## Selecting one of the crystals that contain iridium by its electron mean free path at 300 K

Among 14 crystals that contain iridium, one is sought whose electron mean free path at 300 K lies within 0.30 nm of 9.49 nm. Each candidate is calculated in turn with PBEsol in the unnamed code. The candidates and their Fermi velocity, as obtained in earlier calculations, are set out below.

\begin{tabular}{lr}
\hline
candidate & mean Fermi velocity (×10⁵ m/s) \\
\hline
TiAlIr (I4mm) & 2.374 \\
Pt3Ir (P-6m2) & 3.139 \\
RhIrWMo (Pmmm) & 7.055 \\
Cu2Ir (CdI2 type) & 4.229 \\
CuPtIrRu (P3m1) & 4.137 \\
ZrTiIrMo (F-43m) & 3.650 \\
PtIr (WC type) & 3.384 \\
Cu2AgIr (P3m1) & 4.907 \\
PtIrWMo (Pmmm) & 4.873 \\
NbIrRu2 (P4/mmm) & 4.845 \\
IrRu (P4/nmm) & 6.500 \\
HfIr3 (Cu3Au type) & 5.067 \\
AgIr2W (P4/mmm) & 5.258 \\
TiAgIr2 (P4/mmm) & 3.115 \\
\hline
\end{tabular}

For crystals that contain iridium, previous results show that the electron mean free path at 300 K is mostly longer where the Fermi velocity is higher. The next candidate is chosen with this in mind. ZrTiIrMo is calculated first, giving an electron mean free path at 300 K of 4.58 nm. Since the value lies below the target, HfIr3 is chosen for its higher Fermi velocity of 5.067 ×10⁵ m/s. Its result is 9.53 nm. This is the crystal that was sought, and the search ends.